**GaN (zinc blende): strain along [111] under uniaxial stress required for a given electronic permittivity**

The aim was to find the strain along [111] under uniaxial stress at which the electronic permittivity of GaN (zinc blende) reached 6.28, within 0.01. This was determined by calculations with PBE in VASP 6.6.1. Calculations could be carried out only at 0, +0.75, +1.5 and +2.25 %.

The first run, at 0 %, gave 6.13. The first run, at an extreme setting, had fallen short of the target. With only one direction open, +0.75 % came next. Its result was 6.18. The straight line through the two most recent results crossed the target near +2.25 %. At +2.25 %, the nearest available setting, the result was 6.29. The result lay within the tolerance around the target of 6.28, so no further run was made.